**Pressure as a handle on the volume per atom of MnTe (NiAs type)**

The goal is to find the pressure at which the volume per atom for MnTe (NiAs type) comes to 20.4 Å³, within 0.1 Å³. I ran PBEsol calculations in VASP at several settings. Keep in mind that runs are only possible at 0, 2, 4 and 6 GPa, so the answer has to be one of those settings.

The first run, at 0 GPa, gives 21.5 Å³. The value so far is too high. Since pressure lowers the volume per atom, the next setting to try is 4 GPa, which gave 19.5 Å³.

A straight line through the last two runs hits the target at about 2.2 GPa. The nearest setting available is 2 GPa, which gives 20.5 Å³. That's within the tolerance, so the search is done.